**Finding the share of Te replaced by S that gives Te (Pm-3m) a target volume per atom**

Calculations with SevenNet-l3i5 in SevenNet 0.13.0 are used to find out at which share of Te replaced by S the volume per atom of Te (Pm-3m) equals 32.906 Å³, to within 0.800 Å³. The set of settings for which runs can be carried out is fixed to 0, 37.5, 75 and 100 %.

The first run, at 100 %, gives 17.015 Å³. With the first run at the edge of the available settings already too low, the search can only continue in one direction. It proceeds to 37.5 %, where the result is 26.986 Å³. A linear estimate from the last two results places the target near 0 %. The next run is therefore at 0 %, the closest setting available, and it gives 32.672 Å³. With this result inside the tolerance, the workflow stops, having used three runs in total.